The question was at which thickness of a film with (110) faces the electron affinity of CsCl (CsCl type) would reach 1.04 eV, within 0.01 eV, and we answered it with PBEsol calculations in GPAW. Only the settings 8.6, 11.5, 14.4 and 17.3 Å are admissible for the calculations.

We opened with a run at 11.5 Å. It returned 0.97 eV. That was too low, and from one run we could not tell which way to move, so we ran a second one at 17.3 Å. It gave 0.94 eV.

The last move took us away from the target, so next we tried 8.6 Å, on the other side. The result was 1.04 eV. This was close enough to 1.04 eV, so no further runs were needed.

For reference, this is every run we made, listed in the order we made them.

| thickness (Å) | electron affinity (eV) |
|---|---|
| 11.5 | 0.97 |
| 17.3 | 0.94 |
| 8.6 | 1.04 |